**Search among crystals of space group Pm for a target transverse speed of sound**

Calculations with MACE-MPA-0 in MACE are made for one candidate at a time, to find which of 16 crystals of space group Pm has a transverse speed of sound of 3.7 km/s within 0.1 km/s. The candidates are listed below together with their volume per atom, taken from earlier calculations.

```
candidate    volume per atom (Å³)
Mg6TeSe3S2                   27.0
Mg3Cd5O8                     15.0
Sc3Al3Ga2N8                  12.3
ZrHfTiVO8                    19.2
CoNi3Cu2Sn2                  13.3
Zr3HfSi2C2                   14.6
Mg2ZnCdS4                    23.1
Ni3RuSi2Ge2                  13.3
Ti4CoNi3Si4                  13.2
Be2AlGa3O8                   11.4
GaIn5Sb2As4                  30.7
Mg3Zn2CdO6                   13.0
MgZnCdHgSe4                  27.9
Si4Ge3Pb4C5                  18.4
TaW5Mo2                      16.2
Ti2V2Si3Ge                   14.2
```

Earlier results for crystals of space group Pm indicate that a larger volume per atom mostly comes with a lower transverse speed of sound, and the candidates are chosen with this in mind. A transverse speed of sound of 1.9 km/s is obtained for the first candidate, Si4Ge3Pb4C5. This is too low, so a crystal with a smaller volume per atom is taken next: Be2AlGa3O8, with 11.4 Å³. It gives 3.7 km/s. This crystal matches the target of 3.7 km/s, and the search is stopped.